Matching a required bulk modulus within crystals of space group C2/c

This memo covers a search through 15 crystals of space group C2/c for a bulk modulus of 149 GPa, with a tolerance of 9 GPa. I run PET-OMat-S calculations in UPET 0.3.1 on one candidate at a time.

The candidates and their volumes per atom, taken from earlier calculations, are listed below.

| candidate | volume per atom (Å³) |
|---|---|
| Co2Os | 11.7 |
| KFeTe2 | 33.1 |
| YScAlN3 | 11.8 |
| PtP2 | 17.1 |
| AlCuW2O8 | 10.9 |
| Rb3GaP2 | 42.4 |
| In2AuSb2 | 25.8 |
| RbFeTe2 | 35.7 |
| Na3BSe3 | 24.4 |
| CsFeTe2 | 39.3 |
| AgAuPt | 17.0 |
| Sc2AlN3 | 10.6 |
| Ta2NbC3 | 11.3 |
| In2PtBi2 | 26.5 |
| Sr2MnO3 | 16.5 |

Earlier results for crystals of space group C2/c show that those with a larger volume per atom mostly have a lower bulk modulus. This relation guides the choice among the candidates.

For Ta2NbC3, the first candidate, I get 306 GPa. Above the target, so next comes In2PtBi2, whose volume per atom is larger at 26.5 Å³. It gives 54 GPa. A linear estimate from the last two results points to a volume per atom near 20.8 Å³. The closest remaining crystal is Na3BSe3, at 24.4 Å³, which gives 16 GPa. With Na3BSe3 the result moved away from the target. So volume per atom alone does not settle it, and I continue. Since the result is below the target, I picked a crystal with a smaller volume per atom: Co2Os, at 11.7 Å³. It gives 245 GPa. A straight line through the last two points gives a target volume per atom of roughly 17.0 Å³. Among those left, AgAuPt is closest at 17.0 Å³, and its result is 146 GPa. This is the crystal I was looking for, so the search ends here.